# Locating a crystal with a chosen longitudinal speed of sound among crystals of four elements

We look for a crystal among 12 crystals of four elements whose longitudinal speed of sound is 5.53 km/s, to within 0.20 km/s. Each candidate is calculated separately with PET-MAD-S 1.6, using UPET.

Earlier calculations already give the mean nearest-neighbour distance for every candidate. These values are collected in the following table.

| candidate | mean nearest-neighbour distance (Å) |
|---|---|
| CdSnPbTe3 (P3m1) | 3.14 |
| TaNbVN3 (P-6) | 2.06 |
| InSbAsP (Pmm2) | 2.64 |
| Al4Cd2Se3S5 (Cm) | 2.48 |
| Ta2Mo2Si7Ge (P4mm) | 2.60 |
| Cd4TeSeS2 (Pm) | 2.60 |
| CsRbPtI6 (F-43m) | 3.00 |
| Hf2MoCN2 (P3m1) | 2.19 |
| Sc2AlIn3N6 (Fmmm) | 2.19 |
| InBSbP (R3m) | 2.19 |
| AlGaSbAs (Cm) | 2.52 |
| TaNbVC3 (Imm2) | 2.16 |

The choice is guided by earlier results for crystals of four elements. In those, crystals with a larger mean nearest-neighbour distance mostly show a lower longitudinal speed of sound.

The first candidate is AlGaSbAs. Its longitudinal speed of sound comes out as 4.69 km/s. Since we are below the target, we move to a smaller mean nearest-neighbour distance. Al4Cd2Se3S5, at 2.48 Å, gives 5.47 km/s. The search is complete: this is the crystal we were after, found after two runs.